We search among 13 crystals of space group Imm2 for one with a mean nearest-neighbour distance of 2.43 Å. A difference of 0.03 Å is allowed. Each candidate is calculated in turn with PET-OMat-S in UPET.

For each candidate we already know the mean atomic mass:

| candidate | mean atomic mass (u) |
|---|---|
| CoRhRu | 87.64 |
| CaZrSi2Sn2 | 70.82 |
| Al2GaAsP2 | 43.43 |
| Bi3N5 | 87.12 |
| W7MoN8 | 93.43 |
| Si7C3 | 23.26 |
| Hf2VCN2 | 74.66 |
| ZnHgPbTe3 | 142.66 |
| Zn5TeSeS3 | 62.97 |
| GeSn3C2 | 75.46 |
| TiNbCrN3 | 39.13 |
| Mg3TeSeS | 51.92 |
| Ge5SnPb4 | 131.07 |

Earlier results hold a useful hint for crystals of space group Imm2. Those with a higher mean atomic mass tend to have a larger mean nearest-neighbour distance. So the mean atomic mass guides the search.

1. The first candidate is CaZrSi2Sn2. Its mean nearest-neighbour distance comes out as 2.74 Å.
2. This is too high. So we pick a crystal with a lower mean atomic mass: TiNbCrN3, with 39.13 u. It gives 2.08 Å.
3. Linear estimate puts the mean atomic mass at about 55.94 u, so Mg3TeSeS (51.92 u) is next. It gives 2.59 Å.
4. A linear estimate through the two most recent results gives a mean atomic mass of about 47.91 u. Of the candidates still available, Al2GaAsP2 lies nearest at 43.43 u, and its result is 2.41 Å.

This crystal meets the target of 2.43 Å. The search ends after four runs.